Among 9 films that contain selenium, the one sought has an ionisation energy of 5.857 eV, allowing 0.040 eV. Its ionisation energy is obtained candidate by candidate with LDA in GPAW. The geometries used here come from an earlier relaxation with r2SCAN. Earlier calculations give the band gap of each candidate, as listed below.

```
candidate           crystal structure    film  band gap (eV)
SnSeS(110)                       Imma   8.0 Å           0.57
Zn2TeSe(11-20)                   P3m1   6.3 Å           2.05
PbSe(001)                   rock salt  12.5 Å           0.99
MgPbTeSe(11-20)                   R3m   8.5 Å           1.48
ZnHgSeS(11-20)                    R3m   8.1 Å           1.14
BiSeI(010)                       Pnma   4.2 Å           1.94
MgCd2Te2Se(11-20)                P3m1   8.9 Å           1.60
Li3AlGa2Se3S3(010)                 Cm  16.5 Å           1.06
Cs2SeBr6(111)                   Fm-3m  12.3 Å           1.87
```

The choice is guided by earlier results for films that contain selenium: those with a larger band gap mostly have a higher ionisation energy.

PbSe(001) comes first. Its ionisation energy is 4.665 eV. The value is below the target. A candidate with a larger band gap, Zn2TeSe(11-20) at 2.05 eV, gives 5.874 eV. This is the crystal the search was looking for, found after two runs.